To identify which of 13 crystals of space group Pmc2_1 reaches a Young's modulus of 165.6 GPa within 5.0 GPa, the Young's modulus is calculated candidate by candidate with PBE as implemented in VASP 6.6.1. The volume per atom of each candidate, known from earlier calculations, is listed in the following table.

| candidate | volume per atom (Å³) |
|---|---|
| Al2PN | 14.997 |
| MgZnSe2 | 25.288 |
| NiIrSi2 | 13.396 |
| PdPtSi2 | 15.218 |
| GaAlSb2 | 30.102 |
| MgZnO2 | 12.273 |
| ZnCdSe2 | 26.571 |
| Pd2SiGe | 15.824 |
| Ga2PN | 15.887 |
| ZnCdTe2 | 32.757 |
| Ni2SiGe | 12.983 |
| CoAuSi2 | 14.249 |
| In2PN | 20.757 |

Earlier results indicate that, within crystals of space group Pmc2_1, the Young's modulus mostly falls as the volume per atom rises: those with a larger volume per atom have a lower Young's modulus. The search was directed on this basis.

The first crystal examined is NiIrSi2, and its Young's modulus is 202.5 GPa.

To lower the result, a crystal with a larger volume per atom is selected: Ga2PN (15.887 Å³). Its calculation yields 164.8 GPa.

At 164.8 GPa, Ga2PN lies within the tolerance, and two runs were required to find it.